The question considered here is the biaxial strain in the (0001) plane at which Ga4Te2SeS (P3m1) attains a volume per atom of 26.237 Å³, with a tolerance of 0.100 Å³. Calculations with PET-MAD-S 1.6+D3(BJ), carried out in UPET, are used to answer it. Calculations are available only at -2.4, -1.2, 0, +1.2 and +2.4 %.

Initially, a run is made at +1.2 %. It returns 26.907 Å³. So far the result is too high. It is known that stretching a crystal usually gives it more volume. The search therefore moves to -1.2 %, and the result there is 25.989 Å³. A linear estimate from the last two runs places the target at about -0.6 %. The run is made at 0 %, the nearest available setting, and gives 26.469 Å³. No available setting meets the target. The results for the adjacent settings -1.2 % and 0 % bracket 26.237 Å³, yet both fall outside the tolerance. The nearest result is that of 0 %, namely 26.469 Å³, and a straight line between the two results reaches the target at roughly -0.6 %.

The following table gives all runs in the order in which they were made.

| strain (%) | volume per atom (Å³) |
|---|---|
| 1.2 | 26.907 |
| -1.2 | 25.989 |
| 0 | 26.469 |